# On the pressure at which HgSe (zinc blende) attains a prescribed lattice parameter a

We seek the pressure at which HgSe (zinc blende) attains a lattice parameter a of 6.12 Å, within 0.01 Å, using PBE+D3 calculations in SIESTA. Calculations are, however, available only at 0, 0.5, 1 and 2 GPa, so the answer must be drawn from these settings alone.

A first calculation at 0 GPa produces 6.19 Å.

It is known that pressure usually shortens the lattice parameters. As the result obtained so far is too high, the search moves accordingly to 0.5 GPa, where the value is 6.17 Å.

A linear estimate from the last two points places the target near 1.75 GPa, so the next run is at 2 GPa, the closest setting available. It gives 6.12 Å.

As this is within the tolerance of the target, the search is complete, having required three runs in all.